Tuning the density of Si4GeSn3 (Cm) through the strain along [100] under uniaxial stress

The target is a density of 4.363 g/cm³ for Si4GeSn3 (Cm). A deviation of up to 0.004 g/cm³ is acceptable. We change the strain along [100] under uniaxial stress and calculate with PET-MAD-S 1.6 in UPET. Only the following settings can be chosen for a run: -2, -1, 0, +1 and +2 %.

We begin at 0 %. The first run gives 4.383 g/cm³. The current value is too high. Here the physics helps, since stretching a crystal usually lowers its density. The next setting is therefore +1 %. It gives 4.361 g/cm³. The result is close enough to the target of 4.363 g/cm³. We can stop the search now.